Which of 10 crystals that contain fluorine has a density of 5.9 g/cm³, within 0.2 g/cm³? The density is calculated with PBEsol+D3(BJ) in GPAW, one candidate at a time.

The candidates and their known mean atomic masses:

```
candidate,mean atomic mass (u)
CdF2 (fluorite),50.1
KF (rock salt),29.0
AgF (rock salt),63.4
RbNaBeF4 (P6_3),27.6
BaClF (P4/nmm),63.9
NaHF2 (R-3m),15.5
InHF2 (P4/mmm),38.5
LiHF2 (R-3m),11.5
BaBrF (P4/nmm),78.7
BaIF (P4/nmm),94.4
```

Guide for crystals that contain fluorine, from earlier results: a higher mean atomic mass mostly comes with a higher density. The first candidate is BaBrF. Its density comes out at 5.5 g/cm³. To bring the value up, BaIF follows, whose mean atomic mass of 94.4 u is higher. Result: 5.9 g/cm³. This is the crystal the search was for, and no further candidate is checked.